**Finding the pressure that gives CoSi2 (fluorite) its target Fermi velocity**

At which pressure does the Fermi velocity of CoSi2 (fluorite) hit 7.56 ×10⁵ m/s, within 0.02 ×10⁵ m/s? We find out by running PBE calculations in the unnamed plane-wave code. Keep in mind that the calculations can only be done at 0, 3, 6 and 12 GPa.

The first run, at 0 GPa, gives 7.37 ×10⁵ m/s. Too low at the very first setting, which was already at the edge of the range. So the search can only continue on one side, and 3 GPa is the next stop. It returns 7.47 ×10⁵ m/s. A linear estimate from the last two points puts the target near 5.7 GPa, so we run the closest setting, 6 GPa, and get 7.56 ×10⁵ m/s. Close enough to the target of 7.56 ×10⁵ m/s, so we are done after three runs.

Here is the full list of runs described above, in order:

| pressure (GPa) | mean Fermi velocity (×10⁵ m/s) |
|---|---|
| 0 | 7.37 |
| 3 | 7.47 |
| 6 | 7.56 |